The question addressed here is which biaxial strain in the (001) plane gives Al5Ru3Mo3 (Cm) a volume per atom of 14.65 Å³, to within 0.03 Å³. Runs are carried out with PBEsol in VASP. Runs may be carried out at -2.4, -1.2, 0, +1.2 and +2.4 %, and at no other settings.

A first calculation at 0 % returns 14.50 Å³.

It is known that stretching a crystal usually gives it more volume. With the present value too low, the search therefore moves to +2.4 %, which returns 14.80 Å³.

On a linear estimate from the two most recent runs, the target lies near +1.2 %. A run at +1.2 %, the nearest available setting, gives 14.66 Å³.

This falls within tolerance, so the search is complete after three runs.